**Looking through crystals that contain aluminium for the target bulk modulus**

This search covers 9 crystals that contain aluminium. The aim is a bulk modulus of 131.76 GPa, within 5.00 GPa, calculated with PET-MAD-S 1.6 in UPET, one crystal after another.

Earlier calculations supply the formation energy of the candidates. They appear in the following table.

| candidate | formation energy (eV/atom) |
|---|---|
| AlIn3Sb3As (Pmmm) | -0.0423 |
| Al4SbAs2P (Pm) | -0.5199 |
| BaAlGe (P-6m2) | -0.5874 |
| ScAl4InN6 (C2/m) | -1.2251 |
| NaLaAl2Ge2 (Pmm2) | -0.4416 |
| Al6SbAs3P2 (P3m1) | -0.5511 |
| BaLaAl2Ge2 (Pmm2) | -0.6548 |
| ZrHfAl4C5 (R3m) | -0.5611 |
| LaAlGaSb3 (P3m1) | -0.3437 |

For crystals that contain aluminium, earlier results link a higher formation energy to a lower bulk modulus in most cases. That guides which candidate comes next.

First candidate: ZrHfAl4C5. Its bulk modulus comes out at 177.37 GPa.

We need a lower value and turn to LaAlGaSb3, with a higher formation energy of -0.3437 eV/atom. It returns 41.31 GPa.

The linear estimate from the last two results points to a formation energy near -0.4882 eV/atom. The closest remaining candidate is Al4SbAs2P, at -0.5199 eV/atom. Result: 64.67 GPa.

Since the value is too low, we try Al6SbAs3P2, which has a lower formation energy (-0.5511 eV/atom). Result: 68.59 GPa.

The search stops here after four runs. The results so far and the search rule put the wanted formation energy between -0.5611 eV/atom and -0.5511 eV/atom, but none of the untried candidates falls in that range. The closest result is 177.37 GPa for ZrHfAl4C5.